Our task is to find, among 11 crystals that contain antimony, a crystal with a volume per atom of 27.668 Å³, within 0.600 Å³. Each candidate gets its own r2SCAN+D3(BJ) calculation in VASP 6.6.1. The mean atomic mass is known for each crystal, and we list it below:

```json
[
  {"candidate": "Sc2BiSbTe6", "structure": "Pm", "mean atomic mass (u)": 118.6},
  {"candidate": "Ca3Ag3SbP2", "structure": "P-6", "mean atomic mass (u)": 69.7},
  {"candidate": "LiAg2Sb", "structure": "Heusler", "mean atomic mass (u)": 86.1},
  {"candidate": "BiSb5Te9", "structure": "Cm", "mean atomic mass (u)": 131.1},
  {"candidate": "Bi2Sb2Se3", "structure": "R-3m", "mean atomic mass (u)": 128.3},
  {"candidate": "InSb3Te6", "structure": "Cm", "mean atomic mass (u)": 124.6},
  {"candidate": "Bi4Sb4Te5SeS6", "structure": "Pm", "mean atomic mass (u)": 111.6},
  {"candidate": "BSbP2", "structure": "P3m1", "mean atomic mass (u)": 48.6},
  {"candidate": "SiSbS3", "structure": "R-3", "mean atomic mass (u)": 49.2},
  {"candidate": "BiSb3Te5Se", "structure": "R3m", "mean atomic mass (u)": 129.1},
  {"candidate": "BiSb3Se6", "structure": "R3m", "mean atomic mass (u)": 104.8}
]
```

Here the mean atomic mass helps us. For crystals that contain antimony, earlier results show that a higher mean atomic mass mostly means a larger volume per atom, so we pick candidates accordingly. First up is LiAg2Sb. It comes out at 18.433 Å³. Since we're below the target, we try BiSb5Te9, with its higher mean atomic mass of 131.1 u. It gives 33.118 Å³. The linear estimate from our last two results points to a mean atomic mass of about 114.4 u. We take Bi4Sb4Te5SeS6, nearest at 111.6 u, and get 28.791 Å³. If we draw a straight line through the last two points, the target sits near a mean atomic mass of 106.5 u. The closest remaining candidate is BiSb3Se6, at 104.8 u, and it gives 27.469 Å³. This crystal fits 27.668 Å³, and the search ends here after four runs.